## A screen of crystals of three elements for a chosen mean nearest-neighbour distance

Among 12 crystals of three elements, one with a mean nearest-neighbour distance of 2.257 Å, within 0.040 Å, was searched for by calculating candidates one by one with SCAN in VASP.

The table below lists the known mean atomic mass of each candidate.

| candidate | mean atomic mass (u) |
|---|---|
| Al2PN (P3m1) | 25 |
| ReW2O9 (P-3m1) | 58 |
| HfNiSi (half-Heusler) | 88 |
| In2Cu3Ag (P3m1) | 88 |
| GeSn4C3 (Amm2) | 73 |
| La3TlC (Pm-3m) | 127 |
| CsCaCl3 (cubic perovskite) | 56 |
| TiAlPt2 (P4/mmm) | 116 |
| Zn4Se3S (P-6m2) | 66 |
| ScZn3B (Pm-3m) | 50 |
| Ni2BC (Amm2) | 35 |
| In2AsP (Pmn2_1) | 84 |

For crystals of three elements, earlier results indicate that the mean nearest-neighbour distance is mostly larger where the mean atomic mass is higher. This served as a guide in the search. For Ni2BC, the first candidate, the calculated mean nearest-neighbour distance is 1.797 Å. Next, GeSn4C3 was chosen for its higher mean atomic mass of 73 u, since the previous value was too low. It yields 2.265 Å. Since its value matches the target of 2.257 Å within the tolerance, this crystal is the one that was looked for.